## Locating the target density in a screen of crystals that contain magnesium

This report tracks a search among 11 crystals that contain magnesium for a density of 5.28 g/cm³ within 0.09 g/cm³, using AM05 in SIESTA 5.4.2, one candidate per run.

Known mean atomic masses of the candidates:

```
candidate	structure	mean atomic mass (u)
MgGeN2	R3m	31.2
Mg2Si	antifluorite	25.6
MgHgSe2	R3m	95.7
MgIn2Te4	I-4	109.2
Mg2Sn	antifluorite	55.8
Mg2Ge	antifluorite	40.4
Mg2AsBr	P-6m2	50.9
MgZnO2	P-4m2	30.4
Mg4IBr7	Cm	65.3
MgCuO2	P-6m2	30.0
Mg2Pb	antifluorite	85.3
```

In earlier results for crystals that contain magnesium, the density is mostly higher where the mean atomic mass is higher. This is used to pick candidates.

The first candidate is Mg4IBr7, with a density of 3.86 g/cm³. This is too low, so next is a crystal with a higher mean atomic mass: MgHgSe2, with 95.7 u. It gives 5.63 g/cm³. A linear estimate from the last two results places the target near a mean atomic mass of 89.7 u. The closest remaining candidate is Mg2Pb, at 85.3 u, which gives 5.22 g/cm³. That matches the target of 5.28 g/cm³, so this crystal is the one sought. The search ends after three runs.